For BaSrRu2O6 (Amm2), the biaxial strain in the (010) plane is adjusted until the calculated volume per atom lies within 0.010 Å³ of 12.639 Å³. All runs use PBEsol in GPAW. Only the settings -0.5, 0, +0.5 and +1 % can be computed.

The first run, at -0.5 %, gives 12.347 Å³.

The current result is too low, and stretching a crystal usually gives it more volume. The search therefore moves to 0 %. Result: 12.444 Å³.

From the last two runs a linear estimate gives about +1.01 %, so the next run is at +1 %, the nearest setting to it. It returns 12.640 Å³.

The tolerance is met, and no further runs are needed. The search took three runs.

Every run from the preceding description appears in the table below, in sequence.

```
strain (%),volume per atom (Å³)
-0.5,12.347
0,12.444
1,12.640
```